The aim here is to find the strain along [001] under uniaxial stress at which the bulk modulus of BN (zinc blende) comes to 385.2 GPa, within 2.0 GPa. Each step is a PBEsol calculation run in Quantum ESPRESSO. Since calculations could be done at 0, +1.2, +2.4 and +3.6 % only, the question must be answered among these values.

Starting at +3.6 %, we find 353.0 GPa.
+1.2 % comes next, because the first run sat at an extreme of the range and fell short. It gives 375.0 GPa.
The linear estimate from the last two runs is about +0.1 %. The nearest setting we can use is 0 %, giving 385.6 GPa.
Since this is within the tolerance of the target value, the search is complete after three runs.